Among 12 crystals of space group R-3, we look for one whose volume per atom equals 18.135 Å³ to within 0.300 Å³. The volume per atom is calculated with PBE in ABINIT, one candidate after another. The mean atomic mass of each candidate is known beforehand and is listed below.

```
candidate,mean atomic mass (u)
Cs2SnH6O6,32
Li6WO6,25
K2SnH6O6,20
CaMgC2O6,18
MgCdC2O6,26
CaMgSi2O6,22
Si,28
CaMgGe2O6,31
Li6MoO6,18
Li2TaSbO6,41
KSbO3,42
KBiO3,59
```

For crystals of space group R-3, earlier results suggest that the mean atomic mass and the volume per atom tend to rise together: a higher mean atomic mass mostly comes with a larger volume per atom. This helps us choose among the candidates.

The search opens with Li6MoO6, whose calculated volume per atom is 9.921 Å³. Since the value is too low, the search turns to a higher mean atomic mass, choosing KBiO3 (59 u). It gives 18.021 Å³. With this result inside the tolerance, we have found the crystal we were looking for.